This search goes through 9 films that contain aluminium one at a time, calculating the minimum direct gap with PBE in VASP, until one reaches 3.5 eV within 0.1 eV.

From earlier calculations, the candidates have the following mean nearest-neighbour distances:

```
candidate	crystal structure	film	mean nearest-neighbour distance (Å)
Al2GaAs3(010)	Imm2	6.1 Å	2.47
AlGa2P2N(010)	–	7 Å, P at the surface	2.05
VAlO4(100)	I-4m2	3.7 Å	1.76
Al3As2P(100)	I-4m2	10.0 Å	2.41
Al6Ga4As5P5(100)	–	8 Å, P at the surface	2.39
GaAlP2(010)	Pmc2_1	6.7 Å	2.32
AlN(0001)	P6_3/mmc	6.3 Å	1.91
Al2O3(11-20)	R-3	4.8 Å	1.75
Al3SbAs2(010)	Imm2	12.5 Å	2.51
```

Going by earlier results for films that contain aluminium, candidates with a larger mean nearest-neighbour distance should mostly have a smaller minimum direct gap, so the choice is made on that basis.

The search starts with Al6Ga4As5P5(100), giving 1.3 eV.

The result is below the target, so we moved to VAlO4(100), whose mean nearest-neighbour distance is smaller at 1.76 Å. It gives 2.9 eV.

That is too low, so next is a crystal with a smaller mean nearest-neighbour distance: Al2O3(11-20), at 1.75 Å. It gives 3.5 eV.

This meets the target of 3.5 eV, so it is the crystal in question.